**Searching crystals of space group I-4m2 for a target electronic permittivity**

Among 14 crystals of space group I-4m2, we searched for one with an electronic permittivity of 8.615, within 0.200, calculating the electronic permittivity with PBEsol in VASP for one candidate at a time. Prior calculations supplied the minimum direct gap for the candidates, which is tabulated as follows.

```
candidate   minimum direct gap (eV)
B3PN2                          1.46
Mg3Te2Se                       2.09
TiSi2SnO8                      2.97
TiSnO4                         2.71
Ti2SiGeO8                      2.80
Mg2Zn3SeS4                     2.30
LaTaSi2O8                      3.16
Mg3Se2S                        2.66
AlGa2P3                        1.66
Li2YInO4                       2.97
AlGa4P5                        1.44
Al3AsP2                        1.74
Li2MgZrO4                      3.26
ZrHfGe2O8                      4.24
```

The selection relied on a trend observed earlier for crystals of space group I-4m2: where the minimum direct gap was larger, the electronic permittivity was mostly lower.

The search started with AlGa4P5 and obtained 10.133. To lower the result, we selected Mg3Te2Se, whose minimum direct gap of 2.09 eV was larger, and obtained 5.397. A linear estimate based on the last two results gave a minimum direct gap of about 1.65 eV. The candidate AlGa2P3, with 1.66 eV, was closest and resulted in 9.817. A linear estimate from the last two results indicated a minimum direct gap of about 1.78 eV. The nearest remaining candidate, Al3AsP2 (1.74 eV), yielded 8.716. This crystal was accordingly the one sought, and no further candidates were examined after four runs.